The aim is the biaxial strain in the (111) plane at which the strain normal to the plane of AlFe3 (Fm-3m) comes to 0.91 %, within 0.08 %. The runs use PBEsol in VASP. No setting other than -2, -1, +1 and +2 % can be run.

A first calculation at +1 % returns -0.42 %.

It is known that a crystal that is stretched in a plane usually gets thinner across it. The value so far is too low, so the search continues with -2 %, which yields 0.88 %.

The result lies close enough to 0.91 %, within the tolerance, and the search is complete.